We calculate the Fermi velocity of Fe2SeS (P-6m2) with PBEsol in VASP 6.6.1 at several values of the pressure, and stop when it reaches 2.68 ×10⁵ m/s within 0.01 ×10⁵ m/s. We restrict the search to 0, 2, 4 and 6 GPa, since the setup allows runs at these settings only.

The first run, at 0 GPa, gives 2.55 ×10⁵ m/s.

Because the first run starts at the end of the available range and falls short of the target, the search continues only on the remaining side. Setting 4 GPa follows and yields 2.68 ×10⁵ m/s. That meets the tolerance, and the search for 2.68 ×10⁵ m/s ends here.